Among 11 crystals that contain tin, we look for one with a volume per atom of 38.78 Å³, within 0.40 Å³, calculating the volume per atom with rev-vdW-DF2 in VASP 6.6.1 for one candidate at a time. We start from the mean atomic mass, known in advance for all candidates:

| candidate | mean atomic mass (u) |
|---|---|
| Pt3SnS8 (C2/m) | 80.0 |
| Sn4SeS3 (Pm) | 81.2 |
| HfSn2Se3S3 (P3m1) | 83.2 |
| SnC (R3m) | 65.4 |
| ZrVSnSe6 (P3m1) | 81.6 |
| SnC (Imm2) | 65.4 |
| Ge2Sn (I4/mmm) | 88.0 |
| TiSn3S8 (Pm) | 55.0 |
| CdSnTe2 (P-6m2) | 121.6 |
| CdSnTeSe (P4/nmm) | 109.4 |
| TiSn2S6 (C2/m) | 53.1 |

We are guided by earlier results for crystals that contain tin, in which a higher mean atomic mass mostly came with a larger volume per atom. The first candidate is HfSn2Se3S3, with a volume per atom of 24.12 Å³. The result falls short of the target, which points to a higher mean atomic mass. We therefore take CdSnTeSe (109.4 u) and obtain 27.67 Å³. Being below the target, this calls for a candidate with a higher mean atomic mass. CdSnTe2, at 121.6 u, gives 38.70 Å³. That result lies within the tolerance, which makes this crystal the one sought. The search took three runs in total.